### Locating a given estimated Vickers hardness among crystals of space group Pmn2_1

A search was made among 10 crystals of space group Pmn2_1 for an estimated Vickers hardness of 27.6 GPa, within 0.2 GPa, with each candidate calculated in turn using PET-OMAD-S in UPET 0.3.1. Earlier calculations had already provided the bulk modulus for each candidate, as shown below.

| candidate | bulk modulus (GPa) |
|---|---|
| In2AsP | 58.9 |
| AlGa2SbAs2 | 59.2 |
| B2PN | 220.4 |
| Ge7Sn | 58.1 |
| Al2PN | 117.2 |
| Ga2AsP | 69.8 |
| Ge3C | 100.5 |
| In2SbAs | 46.6 |
| Si2Ge3Sn | 65.2 |
| Al2AsP | 75.3 |

Earlier results for crystals of space group Pmn2_1 showed that those with a higher bulk modulus mostly had a higher estimated Vickers hardness, and this guided the choice of candidates.

AlGa2SbAs2 was calculated first, and its estimated Vickers hardness was found to be 5.3 GPa.

The value lay below the target, so the search moved to a higher bulk modulus. For B2PN, with 220.4 GPa, the calculation gave 27.6 GPa.

The crystal was therefore the one sought, and the search concluded.